The question is which pressure brings the band gap of SiO2 (Cc) to 6.393 eV, within 0.005 eV. Calculations with RPBE in GPAW answer it. All crystal structures come from a prior relaxation with PBEsol. Runs are available only at 0, 2, 4 and 6 GPa.

The first run, at 0 GPa, gives 6.480 eV. Run one sat at the edge of the available settings and came out too high. With one side left to search, 4 GPa is next. Result: 6.379 eV. Since the target falls between the results at 0 GPa and 4 GPa, the next run is at 2 GPa. It gives 6.396 eV. This meets the target. Result: 2 GPa, 6.396 eV, after three runs.

All runs described above are listed below in the order performed.

```
pressure (GPa)	band gap (eV)
0	6.480
4	6.379
2	6.396
```